Which of 16 crystals that contain germanium has a minimum direct gap of 3.571 eV, within 0.100 eV? The minimum direct gap is calculated with SCAN in VASP 6.6.1, one candidate at a time. Before these calculations, all structures had been relaxed with PBEsol. The following table lists the mean atomic mass of each candidate, which is already available.

```
candidate,mean atomic mass (u)
SrGeCO (P3m1),47.06
MgGeN2 (P3m1),31.24
Fe4Si3Ge (R3),47.53
Si6Ge7Sn (R3),56.83
Ge2SnO6 (C222),40.00
Si4Ge (R3m),36.99
Si5Ge7 (P3m1),54.07
ZnGeSeC (I2_12_12_1),57.25
GePb2Se3 (P-3m1),120.66
GePbTeSe (R3m),121.60
HfGe2N4 (Cc),54.25
SiGe2SnO8 (Immm),35.00
MgGeS3 (R-3),38.62
Zr2HfGeO8 (Pmm2),46.80
SiGeO4 (P2_1/c),27.45
SiGeO4 (Cmmm),27.45
```

Earlier results for crystals that contain germanium show that those with a higher mean atomic mass mostly have a smaller minimum direct gap. This trend guides the choice of candidates. The first candidate is Si4Ge, with a minimum direct gap of 1.633 eV. This lies below the target. With its lower mean atomic mass of 27.45 u, SiGeO4 (P2_1/c) is calculated next and gives 3.668 eV. The crystal matches the target value 3.571 eV within the tolerance, which ends the search.